### Determination of the biaxial strain in the (0001) plane at which Al3GaInN5 (R3m) attains a target volume per atom

The aim was to find the biaxial strain in the (0001) plane for which the volume per atom of Al3GaInN5 (R3m) equals 12.19 Å³ to within 0.04 Å³. To this end, MACE-MPA-0 calculations were run with MACE. Calculations can be performed only at the following settings: -2, -1, 0, +1 and +2 %.

The search was started at -2 %. The result was 11.43 Å³. So far the result is too low. It is known that stretching a crystal usually gives it more volume. Accordingly, -1 % is chosen as the next setting, and 11.62 Å³ is obtained.

Drawing a straight line through the last two points yields about +2.0 % for the target. The next run was therefore performed at +2 %, giving 12.18 Å³. The target of 12.19 Å³ is thus met within the tolerance, and the search is ended after three runs.